For BP (wurtzite), the biaxial strain in the (0001) plane is varied until the in-plane stress comes within 0.900 GPa of -9.761 GPa, with each setting calculated in UPET at the PET-OMat-S+D3(BJ) level. Only the settings -2, -1, +1 and +2 % are available for runs.

The search is started at +1 %, where 4.438 GPa is found. The value obtained so far is too high. Since more stretching needs more tensile stress, the next run is made with -2 %, which gives -9.906 GPa.

This is within the tolerance around the target of -9.761 GPa, and the search is ended after two runs. The setting at which exactly -9.761 GPa would be reached is estimated at about -1.97 % by interpolating between the runs.